We search for the pressure that brings the density of SiGe (zinc blende) to 3.98 g/cm³, allowing 0.01 g/cm³, using WC in SIESTA 5.4.2. Only the settings 0, 1.5, 3, 4.5 and 6 GPa can be computed, and the search is restricted to them.

At 1.5 GPa, the first result is 3.91 g/cm³.

Setting 3 GPa is tried next and gives 3.98 g/cm³. The choice follows from the last result being too low, since pressure raises the density.

This is within the tolerance, so the search stops here.